The biaxial strain in the (111) plane is sought at which ZnO (zinc blende) has a band gap of 0.453 eV, to within 0.010 eV. The band gap is calculated with PBEsol using VASP 6.6.1. Runs can be performed at 0, +1.5, +3 and +4.5 %, and at no other setting.

The search starts at 0 %, with a result of 0.579 eV. The first run used the extreme setting at one end of the available range, and its value was already too high. Only settings on one side of it could therefore bring the value down, and the next run used +1.5 %, which gave 0.518 eV. The linear estimate from the last two runs is about +3.1 %. The run is made at +3 %, the nearest available setting, and gives 0.452 eV. The deviation from the target is within the tolerance. The search therefore ends.

Table of all runs, listed in the order in which they were carried out:

| strain (%) | band gap (eV) |
|---|---|
| 0 | 0.579 |
| 1.5 | 0.518 |
| 3 | 0.452 |